**A wanted volume per atom sought among crystals that contain oxygen**

The search concerns 12 crystals that contain oxygen, of which one with a volume per atom of 18.7 Å³ (within 0.4 Å³) is wanted. Each volume per atom is calculated separately with AM05 in SIESTA 5.4.2.

The mean atomic mass of each candidate is already known and is listed below.

```
candidate  structure  mean atomic mass (u)
Mg3ZnO4       P4/mmm                 25.29
Li2TlCuO2       I4mm                 52.30
Bi2SeO2       I4/mmm                105.79
Ca2TiSnO6     P4/mmm                 34.27
LaCuSeO       P4/nmm                 74.36
Sc2SeO2       I4/mmm                 40.18
TaRuSn2O6       Pmm2                 61.54
BaBiO3          C2/m                 78.86
LiFe2CuO6        R32                 27.82
Ti2N2O        Cmc2_1                 27.95
NaAuO           Cmme                 78.65
ScAl2InO6         Cm                 30.97
```

Among crystals that contain oxygen, a larger volume per atom is mostly seen where the mean atomic mass is higher, according to earlier results. This guides the selection. The search starts with BaBiO3, giving 17.0 Å³. This is too low, so a crystal with a higher mean atomic mass is taken next: Bi2SeO2, with 105.79 u. It gives 18.9 Å³. The target value of 18.7 Å³ is reached with this crystal, after two runs in total.